The biaxial strain in the (001) plane needed for a set mean nearest-neighbour distance of SiGe (Imm2)

At which biaxial strain in the (001) plane does the mean nearest-neighbour distance of SiGe (Imm2) reach 2.4361 Å, within 0.0020 Å? Answered by GFN1-xTB calculations in tblite. Settings other than -2, -1, 0, +1 and +2 % cannot be run.

Beginning at +2 %: 2.4561 Å. So far the value is too high. It is known that stretching a crystal usually moves its atoms apart, so the next run uses +1 % and gives 2.4491 Å. A straight line through the last two results points to about -0.9 %. -1 % is the nearest setting and gives 2.4356 Å. This lies within tolerance. No further runs are needed.